Target: density of states near the Fermi level of 0.44 states/eV per atom ± 0.01 states/eV per atom among 12 crystals that contain tantalum. Candidates are calculated one by one with PBEsol in GPAW.

The candidates and their mean nearest-neighbour distances, as found in earlier calculations, are as follows.

| candidate | structure | mean nearest-neighbour distance (Å) |
|---|---|---|
| TaNbMoP3 | Amm2 | 2.4873 |
| TaMo3N4 | P-3m1 | 2.1554 |
| Ta2WMo2C5 | P3m1 | 2.1922 |
| ScTaAl2As2 | F222 | 2.6822 |
| TaNbS5 | I4mm | 2.3116 |
| Ti3TaC4 | Pm-3m | 2.1701 |
| Ti3TaSi3Ge | Pmm2 | 2.5770 |
| Zr2TiTaSi4 | Pmmm | 2.6242 |
| TaMoN2 | Imm2 | 2.1711 |
| TaGaGeC | P3m1 | 2.1772 |
| ScTaP2 | P-3m1 | 2.5288 |
| Ba2TaIrO6 | P4/mmm | 2.1552 |

The choice of candidates follows a trend seen earlier for crystals that contain tantalum. Those with a larger mean nearest-neighbour distance mostly have a higher density of states near the Fermi level.

The first candidate is Ba2TaIrO6. Its density of states near the Fermi level comes out as 0.27 states/eV per atom. The result is too low. Moving to a larger mean nearest-neighbour distance, ScTaP2 at 2.5288 Å gives 0.32 states/eV per atom. Below target. Next is ScTaAl2As2, with a larger mean nearest-neighbour distance of 2.6822 Å: 0.44 states/eV per atom. That is within the tolerance around the target of 0.44 states/eV per atom, so this crystal is the answer. The search took three runs.